The task is to find the pressure at which TiRu (CsCl type) has a lattice parameter a of 3.0265 Å, to within 0.0010 Å. The lattice parameter a is calculated with PBEsol in Quantum ESPRESSO 7.5. Keep in mind that the crystal can be computed at 0, 1.5, 3, 4.5 and 6 GPa only.

At 0 GPa, the first calculation gives 3.0453 Å. It is known that pressure usually shortens the lattice parameters. Since the value so far is too high, this points the search toward 1.5 GPa, and that setting gives 3.0389 Å. A linear estimate based on the last two runs gives about 4.4 GPa. Running at the nearest setting, 4.5 GPa, yields 3.0266 Å. Since this value lies within the tolerance, no further run is needed.